## Finding the biaxial strain in the (001) plane that gives Mn2CoO3 (Immm) a wanted mean nearest-neighbour distance

Question: at what biaxial strain in the (001) plane is the mean nearest-neighbour distance of Mn2CoO3 (Immm) equal to 2.095 Å, within 0.001 Å? Method: PBEsol calculations with VASP 6.6.1. Only the settings -2.4, -1.6, -0.8 and 0 % are available for runs.

The first run, at 0 %, gives 2.119 Å. Because stretching a crystal usually moves its atoms apart, a value that is too high points to −1.6 %. That run gives 2.106 Å. From the last two runs, a linear estimate puts the target at about −2.95 %. At −2.4 %, the nearest available setting, the result is 2.094 Å. That is close enough to 2.095 Å, so we stop.